This search covers 12 crystals of space group P-4m2 that contain oxygen. The aim is an elastic constant C12 of 238 GPa, with a tolerance of 7 GPa, and the elastic constant C12 is computed with PBEsol in VASP for one candidate at a time. Previous calculations supply the formation energy of each candidate. They are summarised in the following table.

```
candidate,formation energy (eV/atom)
ZrNbO4,-2.9908
HfNbO4,-3.0387
CdCuO2,-0.7764
MgCdO2,-1.8411
MgCuO2,-1.5552
Zn3CdO4,-1.3515
MgZnO2,-2.0905
CdCoO2,-0.7799
ZrHfGe2O8,-2.5845
ZrHfO4,-3.5917
ZnCdO2,-1.2267
Na3Ag3I2O2,-0.7724
```

A useful guide comes from earlier results for crystals of space group P-4m2 that contain oxygen: where the formation energy is higher, the elastic constant C12 is mostly lower.

The search begins with Zn3CdO4, with an elastic constant C12 of 83 GPa.

The result is below the target, which points to a crystal with a lower formation energy. Next is HfNbO4 (-3.0387 eV/atom), giving 233 GPa.

The result lies close enough to 238 GPa, which makes this crystal the one we wanted. The search ended after two runs.